Search over strain along [110] under uniaxial stress for a target mean nearest-neighbour distance in ZnTe (zinc blende)

At which strain along [110] under uniaxial stress does ZnTe (zinc blende) reach a mean nearest-neighbour distance of 2.644 Å, to within 0.001 Å? This is settled by PBE calculations run in SIESTA. Runs can be done at -4.5, -3, -1.5 and 0 % only.

At 0 %, the first calculation returns 2.670 Å. Current result is too high, and stretching a crystal usually moves its atoms apart. That points to −1.5 %, which comes out at 2.661 Å.

A straight line through the last two runs reaches the target near −4.3 %. The nearest available setting is −4.5 %, which gives 2.645 Å. That meets the target: −4.5 % gives 2.645 Å, after three runs in total.